# Setting the volume per atom of HfSe2 (CdI2 type) by varying the biaxial strain in the (0001) plane

The question is which biaxial strain in the (0001) plane gives HfSe2 (CdI2 type) a volume per atom of 24.819 Å³, with a tolerance of 0.060 Å³. PBE+D3(BJ) calculations in GPAW 26.7.0 settle it. Runs are restricted to -1.6, -0.8, 0, +0.8 and +1.6 %, and the search is confined to these settings.

First, 0 %: the run gives 24.189 Å³. It is known that stretching a crystal usually gives it more volume. Because the current value is too low, the next run used +1.6 % and obtained 24.806 Å³. This is within the tolerance. The search is complete after two runs.